Using PBEsol in GPAW 26.7.0, we calculate the electron affinity of 14 films with (110) faces one by one until one reaches 4.06 eV within 0.09 eV. Earlier calculations give the following band gap for the candidates:

```
candidate         crystal structure                    film  band gap (eV)
Rb2Se3(110)                  Cmc2_1                   6.2 Å          1.336
CaSe(110)                 rock salt                  12.5 Å          1.748
Cs2NiO2(110)                 I4/mmm                   6.2 Å          1.162
BAs(110)                zinc blende                  13.5 Å          0.238
MgS(110)                  rock salt                   5.5 Å          0.759
NaI(110)                  rock salt                   4.5 Å          3.520
Mg5Zn5Te6S4(110)                  –  11 Å, S at the surface          1.514
YScInN3(110)                   I4mm                   4.7 Å          0.627
AlN(110)                zinc blende                  20.1 Å          2.667
C(110)                      diamond        16.4 Å, H-capped          2.001
CdGeAs2(110)                  I-42d                   8.4 Å          0.566
TlBr(110)                 rock salt                   4.6 Å          3.367
ScN(110)                  rock salt                   9.5 Å          0.324
CsSrCl3(110)                   Cmcm                   8.3 Å          4.799
```

Earlier results for films with (110) faces show that those with a larger band gap mostly have a smaller electron affinity. This guides the choice. The first calculation, for NaI(110), gives 2.30 eV. The result is below the target, so the next candidate has a smaller band gap. Rb2Se3(110), at 1.336 eV, gives 2.63 eV. Too low. We move to a smaller band gap and take BAs(110) (0.238 eV), which gives 4.87 eV. The last two results, joined by a straight line, point to a band gap near 0.635 eV. Among those left, YScInN3(110) at 0.627 eV is closest, and it gives 2.98 eV. A straight line through the last two results meets the target at a band gap of about 0.405 eV, so we calculate ScN(110), the nearest remaining at 0.324 eV, and get 3.04 eV. With all five runs done, the search has not reached its target of 4.06 eV. The band gap sought should fall between 0.238 eV and 0.324 eV, as the results and the search rule indicate, but the untried candidates all lie outside that range. The closest value, 4.87 eV, belongs to BAs(110).